Among 9 crystals that contain cadmium, the search looks for a formation energy of -0.293 eV/atom, within 0.040 eV/atom. Each candidate is calculated in turn with revPBE in SIESTA.

The table gives the known mean atomic mass for every candidate.

```
candidate     structure  mean atomic mass (u)
Cd5Te4Se           C2/m                115.14
Ga2CdSe4            I-4                 81.11
Zn3Cd2Te3Se2         Cm                 96.17
CdPbS2             R-3m                 95.93
CaCdSeS            Pmm2                 65.88
Mg2ZnCd3O6         C2/m                 45.60
Zn2CdPb           F-43m                112.59
ZnCd4O5            I4/m                 59.50
CdHgSeS            Pmm2                106.01
```

Earlier results for crystals that contain cadmium show that those with a higher mean atomic mass mostly have a higher formation energy. This guides the choice here.

Calculated first, ZnCd4O5 has a formation energy of -1.061 eV/atom. Below the target. A higher mean atomic mass is tried with CdPbS2 (95.93 u), which gives -0.552 eV/atom. Joining the last two results by a straight line points to a mean atomic mass of about 114.47 u. Among the rest, Cd5Te4Se, at 115.14 u, is closest. Its result is -0.306 eV/atom. That matches the target of -0.293 eV/atom, so this is the crystal sought. The search ends after three runs.